Finding the biaxial strain in the (11-20) plane that gives GaAlN2 (P3m1) a chosen density

Here we look for the biaxial strain in the (11-20) plane at which the density of GaAlN2 (P3m1) equals 4.573 g/cm³, within 0.010 g/cm³, based on PBE+D3 calculations in CP2K. Runs are available only at the following settings: -1, 0, +1 and +2 %.

A first run at −1 % yields 4.728 g/cm³. The value so far is too high. Since stretching a crystal usually lowers its density, the next setting to try is +1 %, and it gives 4.598 g/cm³. The last step went the right way but not far enough, so the next run goes further, to +2 %. It gives 4.530 g/cm³. The search ends without a match. Settings +1 % and +2 % are neighbours, and the target of 4.573 g/cm³ falls between their results, yet both miss the tolerance. The nearer one is +1 %, which gives 4.598 g/cm³. Drawing a straight line between the two results puts 4.573 g/cm³ at roughly +1.4 %.